For Re (hcp), which pressure brings the lattice parameter c to 4.402 Å, give or take 0.003 Å? We find out by running EAM in LAMMPS. Keep in mind that the runs are limited to 0, 5, 10 and 15 GPa.

A first run at 0 GPa comes out at 4.456 Å.

So far the result is too high. We know that pressure usually shortens the lattice parameters. That points us to 10 GPa, and this run gives 4.420 Å.

The last two runs, joined by a straight line, point to roughly 15.0 GPa. We take 15 GPa, the nearest option, which gives 4.403 Å.

This is within the tolerance, and no further runs are needed.